The goal is a volume per atom of 5.750 Å³ for BC2N (P222_1), within 0.005 Å³. We look for the pressure that gives it. The runs use PET-MAD-S 1.6+D3(BJ) in UPET 0.3.1. The catch is that runs exist for 0, 2, 4 and 6 GPa and for nothing in between.

The search begins at 0 GPa, which gives 5.812 Å³.

The value came out too high. What we know is that pressure lowers the volume per atom. So 4 GPa is the sensible next step. It gives 5.750 Å³. That result falls inside the tolerance. The search ends here, with two runs in total.